# Matching a desired maximum zone-centre phonon frequency without LO shift within crystals that contain indium

Which of 9 crystals that contain indium has a maximum zone-centre phonon frequency without LO shift of 722.40 cm⁻¹, within 10.00 cm⁻¹? To answer this, the maximum zone-centre phonon frequency without LO shift is calculated candidate by candidate at the rVV10 level using the unnamed plane-wave code.

The table below lists the previously known mean atomic mass of each candidate.

```
candidate  structure  mean atomic mass (u)
InGeTe3          R-3                   114
In2Ge2O5       P-3m1                    51
In2PN          P-6m2                    69
In2Se3        Cmc2_1                    93
In2Te3        Cmc2_1                   122
InSbS           C2/m                    90
InBPN          P-6m2                    43
InGeSb3S7       P3m1                    65
InSbSe3          R3m                    95
```

Earlier results for crystals that contain indium indicate that those with a higher mean atomic mass mostly have a lower maximum zone-centre phonon frequency without LO shift, and this trend guides the choice of candidates.

We begin with InSbSe3, for which the maximum zone-centre phonon frequency without LO shift is 191.24 cm⁻¹.

With the value too low, a lower mean atomic mass is sought, and InBPN (43 u) is selected. It returns 718.09 cm⁻¹.

This crystal thus satisfies the target, and the search ends after two runs in total.